At which pressure does the lattice parameter c of TaPb2BiO6 (P4/mmm) reach 8.520 Å, within 0.010 Å? Calculations with PBE in SIESTA 5.4.2 answer this. Runs can only be done at 0, 3, 6 and 9 GPa. Nothing in between is available.

At 0 GPa, the first calculation yields 8.598 Å. The value so far is too high. Since pressure usually shortens the lattice parameters, the next run moves to 6 GPa, which gives 8.460 Å. A straight line through the last two runs reaches the target at about 3.4 GPa. The nearest available setting is 3 GPa, which gives 8.524 Å. This lies within the tolerance, and the search ends.

For reference, the runs are collected here in the order in which they were carried out.

```
pressure (GPa)  c (Å)
0               8.598
6               8.460
3               8.524
```